The electron affinity of GaAlN2 (P4/mmm) depends on the thickness of a film with (110) faces. Runs with PBEsol in Quantum ESPRESSO 7.5 are used to find where it comes to 3.913 eV, within 0.010 eV. Runs can only be done at 6.2, 10.3, 14.5 and 18.6 Å. Nothing in between is available.

The first run, at 18.6 Å, gives 3.646 eV.

Run 1 was at an end of the available range. The value was too low. The search continues on the one remaining side. Setting 10.3 Å gives 3.728 eV.

The value moved toward the target without reaching it. Going further, to 6.2 Å, gives 3.916 eV.

This lies within the tolerance, and the search ends.